## Dependence of the Fermi velocity of ZrCrN2 (P4/mmm) on biaxial strain in the (001) plane

For ZrCrN2 (P4/mmm), the biaxial strain in the (001) plane was sought at which the Fermi velocity equalled 5.655 ×10⁵ m/s to within 0.020 ×10⁵ m/s. The Fermi velocity was calculated with LDA using CP2K. The calculations were restricted to 0, +0.75, +1.5 and +2.25 %, and no other settings were available.

The first run, at 0 %, gave 5.961 ×10⁵ m/s.

Because the opening run sat at an extreme of the range and its result exceeded the target, the search continued from the one side left open. Setting +0.75 % was tried next and yielded 5.827 ×10⁵ m/s.

A linear estimate from the last two runs placed the target near +1.71 %. The run was made at the closest available setting, +1.5 %, and gave 5.669 ×10⁵ m/s.

As this was within the tolerance, the search stopped at that point.